It is to be found which of 10 crystals of space group P2 reaches a formation energy of −0.5327 eV/atom to within 0.0200 eV/atom. For this, PET-OMAD-S calculations in UPET are run on one candidate at a time.

Below, the candidates are listed together with their mean nearest-neighbour distance, known from earlier calculations.

| candidate | mean nearest-neighbour distance (Å) |
|---|---|
| CuAu3Sn2Sb2 | 2.73 |
| Ge7SnSb4 | 2.76 |
| AgAu2PdSn16 | 2.82 |
| Sn2Sb | 3.04 |
| ZrTaNbSi6 | 2.58 |
| ZrTaWMoSi8 | 2.55 |
| ZrTaWSi6 | 2.56 |
| TiNbWSi6 | 2.53 |
| ZnHg5SeS5 | 2.46 |
| Zr3WSi5Ge3 | 2.64 |

In choosing candidates, use is made of earlier results for crystals of space group P2, in which a higher formation energy was mostly found where the mean nearest-neighbour distance was larger.

1. A first calculation was made for TiNbWSi6, giving −0.5806 eV/atom.
2. To bring the result up, a candidate with a larger mean nearest-neighbour distance is needed. The next calculation is for ZrTaWSi6, with a mean nearest-neighbour distance of 2.56 Å, and gives −0.5236 eV/atom.

Since this crystal meets the target, it is taken as the result of the search, which required two runs.